Which of 9 crystals of space group Pm has a minimum optical phonon frequency of 42.8 cm⁻¹, to within 3.0 cm⁻¹? To answer this, the minimum optical phonon frequency is calculated with PET-OMat-S in UPET for one candidate at a time. The table below lists the bulk modulus of each candidate, taken from earlier calculations.

```
candidate      bulk modulus (GPa)
Ni2PtIrSi4                    178
NiPt3Si4                      170
Ti3CoSi4                      149
GaInSbN                        31
AlIn7Sb2As6                    46
Nb3Ir3Si2GeSn                 171
AlIn7AsN7                     107
HfTiSiGe                      137
Ta2WCN2                       311
```

For crystals of space group Pm, earlier results suggest that a higher bulk modulus usually accompanies a higher minimum optical phonon frequency, and the candidates are chosen with this in mind. For HfTiSiGe, the first candidate, the calculation yields 105.2 cm⁻¹. The result lies above the target. A candidate with a lower bulk modulus is therefore selected, namely GaInSbN, at 31 GPa, and its calculation yields 31.9 cm⁻¹. Drawing a straight line through the two most recent results, the target corresponds to a bulk modulus of approximately 47 GPa. The closest remaining candidate is AlIn7Sb2As6, at 46 GPa, which gives 28.6 cm⁻¹. The outcome for AlIn7Sb2As6 runs against the guiding tendency and takes the value further from the target. The bulk modulus is therefore an imperfect guide, and the search goes on. To raise the result, the search moves to a higher bulk modulus, selecting AlIn7AsN7 (107 GPa). The value obtained is 41.6 cm⁻¹. AlIn7AsN7 meets the target with 41.6 cm⁻¹.